**Finding the biaxial strain in the (0001) plane that gives Mo4Se7S (P3m1) the wanted mean nearest-neighbour distance**

For Mo4Se7S (P3m1), which biaxial strain in the (0001) plane gives a mean nearest-neighbour distance of 2.498 Å within 0.001 Å? Calculations with PBE+D3(BJ) in VASP 6.6.1 answer this. The calculations cover -1.5, -1, -0.5 and 0 %. No other settings are available.

We begin at 0 % and get 2.507 Å.

The last result was too high. The next step follows because stretching a crystal usually moves its atoms apart. It is -1 %, which gives 2.501 Å.

A straight line through the last two runs reaches the target at about -1.50 %. The nearest available setting is -1.5 %. It gives 2.498 Å.

That meets the target of 2.498 Å within the tolerance. No further runs are needed.

The runs above are summarized in the table below, oldest first.

<table>
<tr><th>strain (%)</th><th>mean nearest-neighbour distance (Å)</th></tr>
<tr><td>0</td><td>2.507</td></tr>
<tr><td>-1</td><td>2.501</td></tr>
<tr><td>-1.5</td><td>2.498</td></tr>
</table>